The aim is to find the strain along a shortest lattice vector under uniaxial stress at which the minimum direct gap of In2SeS (single layer) reaches 1.58 eV, within 0.01 eV. This is determined with PBE calculations in GPAW 26.7.0. Runs are available at 0, +1.2, +2.4 and +4.8 % and at no intermediate or further settings.

Starting at 0 %, the calculated value is 1.65 eV. With the first run at the edge of the range giving too high a value, the search could only move in one direction. +2.4 % was therefore used next and gave 1.50 eV. A straight line through the last two runs reaches the target at about +1.1 %. The nearest available setting is +1.2 %, which gives 1.58 eV. This meets the target within the tolerance. The search stops here, with three runs made in total.

All runs described above are summarised in the following table in chronological order.

```
strain (%)  minimum direct gap (eV)
0                              1.65
2.4                            1.50
1.2                            1.58
```